At which biaxial strain in the (0001) plane does the strain normal to the plane of La2O3 (P-3m1) reach −3.980 %, within 0.400 %? To answer this I ran calculations with PBEsol in VASP. Only the settings -3, -1.5, +1.5 and +3 % can be run, and no values in between.

The starting point was −3 %, where the result was 3.868 %. It is known that a crystal that is stretched in a plane usually gets thinner across it. As the value was too high, the next run used +1.5 %, and the result was −1.959 %. On a straight line through the two latest runs, the target falls at about +3.1 %. The run at +3 %, the closest available, gave −3.964 %. With this result the target is met within the tolerance, after three runs.